Here we look for a crystal with a mean nearest-neighbour distance of 2.281 Å, within 0.020 Å, among 12 crystals that contain oxygen. One candidate at a time is calculated with PET-OMAD-S using UPET 0.3.1.

We already know the mean atomic mass of all candidates. It is listed below.

```
candidate,structure,mean atomic mass (u)
NbSnPb2O6,P4/mmm,72.2
V2AgBiO7,C2,48.2
SiGe3O8,Immm,31.2
BaCaGa4O8,Imm2,41.7
TaNb2AsO10,Pm,43.0
V4AgBiO12,P-1,39.6
Sr2ZrTiO6,P4/mcc,41.0
Sr3ZrSn2O9,Cmmm,49.0
V6Cu2CO,P4/mmm,46.1
LuBi2BrO4,P4/mmm,92.1
CsO,P6_3/mmc,74.5
Mg2ZnCdO4,Amm2,36.3
```

Earlier results for crystals that contain oxygen show that those with a higher mean atomic mass mostly have a larger mean nearest-neighbour distance. We can use this to guide the choice.

We begin with SiGe3O8. Its calculated mean nearest-neighbour distance is 1.831 Å.

Because the result is too low, we choose CsO, whose mean atomic mass of 74.5 u is higher. Its result is 2.271 Å.

This is the crystal we were looking for, so the search is finished.